Of 9 crystals of four elements, we looked for one with an effective hole mass of 0.403 mₑ to within 0.030 mₑ, calculating the effective hole mass with r2SCAN in the unnamed plane-wave code for one candidate at a time. Each candidate's minimum direct gap, taken from earlier calculations, is given in the table.

| candidate | structure | minimum direct gap (eV) |
|---|---|---|
| CaHfAl2O6 | R32 | 4.6 |
| AlIn5As2P4 | P3m1 | 0.5 |
| Zn2AlInO5 | P6_3/mmc | 2.1 |
| MgZn3C4N8 | R-3m | 3.1 |
| Sc3AlInN5 | R3m | 2.1 |
| AlGa2In3P6 | P31m | 1.4 |
| AlGaCdSe4 | I-4 | 2.4 |
| Zn2CdHgS4 | R3m | 1.0 |
| Zn5HgSe2S4 | P3m1 | 1.3 |

Earlier results for crystals of four elements showed that those with a larger minimum direct gap mostly had a larger effective hole mass, and this guided the choice. The first candidate was MgZn3C4N8, with an effective hole mass of 0.690 mₑ. To bring the value down, we picked Zn2AlInO5, with a smaller minimum direct gap of 2.1 eV, and obtained 1.314 mₑ. For Zn2AlInO5, the value went the wrong way, which showed that the minimum direct gap was not the only factor. We carried on. To bring the value down, we picked Zn2CdHgS4, with a smaller minimum direct gap of 1.0 eV, and obtained 0.410 mₑ. This was the crystal the search had been looking for, found after three runs.